Finding the thickness of a film with (010) faces that gives Ni2SiGe (P2_1/m) a target work function

Runs with PBEsol in Quantum ESPRESSO are used to find the thickness of a film with (010) faces at which the work function of Ni2SiGe (P2_1/m) equals 4.776 eV within 0.008 eV. Calculations are available only at the following settings: 3.4, 5.1, 6.8 and 8.5 Å.

At 3.4 Å, the result is 4.595 eV.

The opening run took the outermost setting and fell short of the target. This leaves a single direction open. Moving to 6.8 Å gives 4.777 eV. With this value inside the tolerance, no further runs are needed.